This search looked for the pressure that gave Sr2ZrTiO6 (I4/m) a density of 5.166 g/cm³, within 0.009 g/cm³. The density was calculated with PBE, using CP2K. For this question, the available settings were 0, 1.5, 3 and 6 GPa, and each run used one of these values.

The first run, at 6 GPa, gave 5.303 g/cm³.

At this point the value was too high. From physics, pressure raises the density. Following this, 1.5 GPa was run next and gave 5.163 g/cm³. Since this lay within the tolerance, no further runs were needed, and two runs had been made in total.